The task was to find a crystal with a bulk modulus of 74.61 GPa, within 7.00 GPa, among 14 crystals that contain scandium. Calculations used r2SCAN+D3(BJ) in the unnamed code, one crystal after another.

The table shows the volume per atom of the candidates, as found in earlier calculations.

```
candidate   structure  volume per atom (Å³)
YScInN3          P3m1                  12.7
Sc3Ga2InN6         R3                  13.3
ScSiS3          P-31m                  21.2
Sc2GaN3          Immm                  10.7
ScGaAu2S4       P-3m1                  21.0
ScAlGa4N6          Cm                  11.6
Sc4AlGaN6        C2/m                  10.5
YSc2GaN4       I4/mmm                  11.7
ScZnGaO4         Imma                  11.0
Sc3In2N5       I4/mmm                  11.8
ScSbTeSe2         R3m                  27.1
ScInN2           R-3m                  11.9
Sc2ZnO4        spinel                  11.8
Sc2CN          P4/mmm                  11.9
```

The choice followed earlier results for crystals that contain scandium. In these, the bulk modulus was mostly lower where the volume per atom was larger.

1. The first candidate was Sc2ZnO4. Its bulk modulus came out as 168.38 GPa.
2. This was too high. We picked ScSiS3, with a larger volume per atom of 21.2 Å³. The result was 34.65 GPa.
3. Too low. The next candidate needed a smaller volume per atom. ScGaAu2S4 had 21.0 Å³ and gave 78.44 GPa.

This was the crystal we were looking for. The search stopped.